Selection of a crystal from films that contain scandium by its band gap

The question is which of 15 films that contain scandium has a band gap of 0.68 eV, within 0.10 eV. The band gap is calculated with LDA in VASP 6.6.1, one candidate at a time. Known values of the mean nearest-neighbour distance from earlier calculations are listed for all candidates.

| candidate | crystal structure | film | mean nearest-neighbour distance (Å) |
|---|---|---|---|
| ScInCu2O4(010) | C2/m | 8.1 Å | 1.863 |
| YSc2N3(10-10) | P-3m1 | 8.4 Å | 2.080 |
| SrLa2Mg3Sc3Cd3(110) | – | 8 Å, La at the surface | 3.032 |
| Sc2Si2O7(110) | C2/m | 5.0 Å | 1.697 |
| ScTaO4(001) | P2/c | 5.1 Å | 1.890 |
| ScZnAlO4(11-20) | R3m | 8.0 Å | 1.875 |
| Sc2GeTe2Se2(100) | Imm2 | 8.3 Å | 2.639 |
| La3Sc(0001) | – | 8 Å, La at the surface | 3.356 |
| CsSc3Au2Te6(110) | C2/m | 8.0 Å | 2.781 |
| Ba2SrMg3Sc3Cd3(110) | – | 8 Å, Ba at the surface | 3.029 |
| LuMg6Sc(111) | – | 10 Å, Sc at the surface | 3.059 |
| Sc2InN3(11-20) | P3m1 | 6.9 Å | 2.027 |
| Sc2Ni2Sn(100) | P4/mbm | 10.5 Å | 2.538 |
| Sc3CoC4(100) | Immm | 8.4 Å | 1.817 |
| LuScAlN3(010) | Imm2 | 9.0 Å | 2.118 |

Among films that contain scandium, a larger mean nearest-neighbour distance mostly goes with a smaller band gap. Earlier results show this. The search uses it as a guide.

ScZnAlO4(11-20) is calculated first. It gives 3.13 eV. Too high. The next pick is Ba2SrMg3Sc3Cd3(110), whose mean nearest-neighbour distance is larger, at 3.029 Å. It gives 0.00 eV. A linear estimate from the last two results gives a mean nearest-neighbour distance of about 2.778 Å. The closest remaining candidate is CsSc3Au2Te6(110), with 2.781 Å. Its result is 0.68 eV. This crystal is the one sought. The search ends after three runs.